**A search of crystals that contain nitrogen for a given density**

The question to be answered is which of 11 crystals that contain nitrogen has a density of 3.07 g/cm³, within 0.30 g/cm³. The density is calculated for one candidate at a time with r2SCAN in VASP. The mean atomic mass of each candidate is already known and is listed below.

\begin{tabular}{lrr}
\hline
candidate & structure & mean atomic mass (u) \\
\hline
Hf4N3 & I4/mmm & 108.00 \\
V4CN3 & P3m1 & 32.23 \\
Hf2Ru3N5 & I4/mmm & 73.02 \\
Sc6GaInN8 & C2 & 35.40 \\
SrCaNF & R3m & 40.18 \\
Li5GaTeN2 & P4/mmm & 28.89 \\
ZrIn2S2N2 & P-6m2 & 59.00 \\
TiTaN2 & P4/mmm & 64.21 \\
Sc6Al3InN10 & Amm2 & 30.28 \\
Al2Ga3InN6 & P31m & 38.50 \\
AlIn5N6 & Cm & 57.09 \\
\hline
\end{tabular}

Earlier results for crystals that contain nitrogen show that those with a higher mean atomic mass mostly have a higher density. This is used to guide the choice of the next candidate. Sc6GaInN8 is calculated first. The result is 5.16 g/cm³. Since the result exceeds the target, the next candidate should have a lower mean atomic mass. Li5GaTeN2 is chosen (28.89 u), and 3.05 g/cm³ is obtained. This result is within the tolerance of the target, so the search among the crystals is complete.